For CaMgC2O6 (R-3), we search for the pressure that gives a lattice parameter c of 15.45 Å within 0.04 Å. The runs use PBE in CP2K. Calculations are available only at 0, 3, 6 and 9 GPa.

At 0 GPa, the result is 16.33 Å. The value so far is too high. Since pressure usually shortens the lattice parameters, the next run uses 6 GPa. It gives 15.70 Å. The last two runs suggest, by a straight line, about 8.4 GPa. The closest setting we can use is 9 GPa. It yields 15.44 Å. The result lies within the tolerance. The search ends after three runs.